Target electron affinity for AlP (zinc blende): a scan over thickness of a film with (110) faces

We seek the thickness of a film with (110) faces for which the electron affinity of AlP (zinc blende) equals 3.861 eV within 0.040 eV. The calculations are done with PBEsol using Quantum ESPRESSO 7.5. Only the settings 3.9, 7.7, 11.6 and 15.5 Å were available for the runs.

The starting point is 7.7 Å. It gives 4.490 eV. The target is lower than this. A second point at 11.6 Å is taken to find the direction. It returns 4.589 eV. That step led away from the target. So the next setting is 3.9 Å, in the opposite direction. The result is 3.860 eV. The result falls within the tolerance. In total, the search took three runs.

For reference, every run from this screening is given below. The rows follow the order of execution.

```
thickness (Å)  electron affinity (eV)
7.7                             4.490
11.6                            4.589
3.9                             3.860
```